Screening crystals that contain selenium by band gap

Task: among 14 crystals that contain selenium, find one with a band gap of 0.497 eV, within 0.100 eV. I compute one candidate at a time, using r2SCAN+D4 in VASP. The structures were relaxed beforehand with PBEsol.

Each candidate with its known mean atomic mass:

| candidate | structure | mean atomic mass (u) |
|---|---|---|
| LiSbSeO | R3m | 55.9 |
| ZnSe | wurtzite | 72.2 |
| Cd3Te2Se | C2 | 111.9 |
| Zn2Cd3Se2S3 | Cm | 72.2 |
| La4Cu2AgAuSe8 | P2 | 101.2 |
| AlGaSe3 | Cm | 66.7 |
| Cd5TeSe4 | I-4m2 | 100.6 |
| In2Se3 | R-3c | 93.3 |
| Hg5SeS4 | R3m | 121.0 |
| Cd4HgSe5 | R3m | 104.5 |
| Be2SeS | P-4m2 | 32.3 |
| MgHg2SeS2 | P3m1 | 94.8 |
| Cd3Se3O10 | P2_1 | 45.9 |
| LiBiSe3 | R-3c | 90.6 |

Among crystals that contain selenium, a higher mean atomic mass has mostly gone with a smaller band gap in earlier results. This guides my choice. The first calculation, for La4Cu2AgAuSe8, gives 1.268 eV. That is above the target. Next is Hg5SeS4, with a higher mean atomic mass of 121.0 u. Result: 0.000 eV. A linear estimate gives a mean atomic mass of about 113.2 u. Among the remaining candidates, Cd3Te2Se is closest with 111.9 u. It gives 0.490 eV. So this is the one, and I stop here.